The question is which of 12 crystals that contain niobium reaches a Young's modulus of 396.83 GPa, within 10.00 GPa. We answer it by calculating one candidate after the other with PET-OMat-S in UPET.

Earlier calculations have already provided the volume per atom for all candidates. They are collected in the following table.

| candidate | structure | volume per atom (Å³) |
|---|---|---|
| HfNbSi2 | Pmmm | 16.78 |
| NbMnSi2 | Pmn2_1 | 13.63 |
| Ta3Nb3C2N4 | Pmm2 | 11.23 |
| Nb3VC2N2 | Cm | 10.86 |
| NbSi2C3 | I-4m2 | 11.79 |
| Ta2Nb3WC3N3 | P31m | 10.90 |
| NbV2Ga | Ama2 | 15.07 |
| Ta2NbVN4 | Pmm2 | 10.46 |
| Ta3NbAsP3 | Cm | 16.38 |
| NbAl6W | P4/mmm | 15.59 |
| TiNbCN | I-4m2 | 10.67 |
| NbO | Pm-3m | 12.90 |

To choose the next candidate, we use a trend seen in earlier results for crystals that contain niobium: where the volume per atom is larger, the Young's modulus is mostly lower.

First we calculate NbV2Ga and find 91.47 GPa. The result is below the target. We therefore try Ta2NbVN4, with a smaller volume per atom of 10.46 Å³, and obtain 538.82 GPa. Joining the last two results by a straight line, we expect the target at a volume per atom near 11.92 Å³. The closest remaining candidate is NbSi2C3 (11.79 Å³), which gives 170.90 GPa. The last two results, joined by a straight line, reach the target at a volume per atom of roughly 10.97 Å³. Ta2Nb3WC3N3, with 10.90 Å³, is the nearest candidate left, and its result is 401.18 GPa. The search is finished, since this crystal comes close enough to 396.83 GPa. It took four runs.